**Finding a wanted Young's modulus among crystals of four elements**

Question: which of 9 crystals of four elements has a Young's modulus of 191.9 GPa, within 8.0 GPa? The Young's modulus is calculated with PBE in the unnamed plane-wave code, one candidate at a time. Each candidate's mean nearest-neighbour distance, taken from earlier calculations:

```
candidate,structure,mean nearest-neighbour distance (Å)
Na5Li2AgO4,C2/m,2.15
Ba2HfPbO6,P4/mmm,2.29
TiVW2O8,Immm,1.97
Ba2MoGeO6,P4/mmm,2.18
Zn2SiGeAs4,I-4,2.43
Zn6Te3Se2S,P31m,2.48
ZnHg2TeS2,Imm2,2.49
AlGaAg2Se4,I-4,2.49
K2IrMoO6,P4/mmm,2.11
```

Among crystals of four elements, those whose mean nearest-neighbour distance is larger have mostly shown a lower Young's modulus in earlier results. The search uses this as a guide. The first candidate, Zn6Te3Se2S, gives 62.4 GPa. The result is too low. Next comes Ba2MoGeO6, whose mean nearest-neighbour distance is smaller (2.18 Å). It gives 204.6 GPa. The result is too high. Next comes Ba2HfPbO6, whose mean nearest-neighbour distance is larger (2.29 Å). It gives 193.2 GPa. This crystal fits the target, so the search stops here.